# Thickness of a hydrogen-capped film with (110) faces and the minimum direct gap of Si (diamond)

We look for the thickness of a hydrogen-capped film with (110) faces that brings the minimum direct gap of Si (diamond) to 2.2 eV (tolerance 0.1 eV), calculating with HSE06@PBE in GPAW. The geometries used here were relaxed with PBEsol in a separate step. Settings available for runs: 3.8, 5.8, 7.7 and 9.6 Å. Intermediate values are not covered.

Starting at 9.6 Å, the result is 1.7 eV.

5.8 Å is tried next and gives 2.2 eV. It was the only direction left, because the first run used an extreme setting and its value was too low. With this result inside the tolerance, the search is complete.